My aim was a crystal with an effective electron mass of 0.49 mₑ, within 0.04 mₑ, chosen from 12 crystals of four elements. I calculated each candidate's effective electron mass in turn with PBEsol in VASP 6.6.1.

Here is the minimum direct gap of each candidate, as found in earlier calculations.

| candidate | minimum direct gap (eV) |
|---|---|
| Y3AlCdS7 (P6_3) | 2.14 |
| MgZrTlIr (F-43m) | 1.07 |
| Ba3HfTiO7 (I4mm) | 1.96 |
| AlIn3AsP3 (Aem2) | 0.84 |
| HfSiSn2O8 (Cmmm) | 2.17 |
| Mg5Hg3SeS7 (P3m1) | 0.61 |
| LuHfAlO5 (Amm2) | 3.52 |
| MgCdHF3 (Cmcm) | 4.48 |
| MgZnSn2O6 (Pm) | 0.36 |
| KNaAl2Te4 (I422) | 1.48 |
| Al6Sb3As2P (Cm) | 0.40 |
| ZnIn4CdO8 (F-43m) | 1.10 |

To pick the next candidate, I leaned on a pattern seen in earlier results for crystals of four elements: where the minimum direct gap is larger, the effective electron mass is mostly larger as well.

First up is MgCdHF3, with an effective electron mass of 1.02 mₑ. That is too high, so next comes a crystal with a smaller minimum direct gap: HfSiSn2O8, with 2.17 eV. It gives 0.29 mₑ. The result is below the target, so I picked LuHfAlO5, whose minimum direct gap is larger at 3.52 eV. It gives 0.51 mₑ. So this is the crystal the search was meant to find.